We are looking among 11 crystals of space group I4mm for one with a longitudinal speed of sound of 6.7 km/s, give or take 0.1 km/s. Candidates are calculated one by one with PET-OMat-S in UPET 0.3.1.

The mean nearest-neighbour distance for each candidate is already known from earlier calculations:

| candidate | mean nearest-neighbour distance (Å) |
|---|---|
| Ta3NbGe4Bi2Sb2 | 2.7993 |
| NaRhGe3 | 2.6111 |
| Ni6SiTe2 | 2.4684 |
| Sr4H4BrCl3 | 2.7100 |
| CoNiRu | 2.5097 |
| BaFe2AsP | 2.4621 |
| MnAlMo | 2.5269 |
| WMoN2 | 2.0874 |
| ZrHfNbN3 | 2.2142 |
| TiTaNb5N7 | 2.1760 |
| MnFe2CoNi6Pd6 | 2.5432 |

For crystals of space group I4mm, earlier results point to a trend: as the mean nearest-neighbour distance goes up, the longitudinal speed of sound mostly goes down. So a larger mean nearest-neighbour distance suggests a lower longitudinal speed of sound, and we pick accordingly. For the first candidate, CoNiRu, the longitudinal speed of sound is 5.7 km/s. Since the value is too low, we try ZrHfNbN3, which has a smaller mean nearest-neighbour distance of 2.2142 Å. Result: 6.7 km/s. This is the crystal we were looking for, so the search stops after two runs.